**Step by step: choosing the biaxial strain in the (11-20) plane for a wanted density in Al5GaN6 (P31m)**

For Al5GaN6 (P31m), we looked for the biaxial strain in the (11-20) plane at which the density was 3.75 g/cm³, give or take 0.01 g/cm³. We ran PBE in ABINIT at one setting after another. We restricted ourselves to -2, -1, 0, +1 and +2 %, because no calculations could be carried out at any other setting.

We started at 0 % and got 3.69 g/cm³. We were too low at this stage. Since stretching a crystal usually lowers its density, we moved to -1 %, on the side that should correct this. That run gave 3.75 g/cm³. The value lay within the tolerance, and the search was complete after two runs.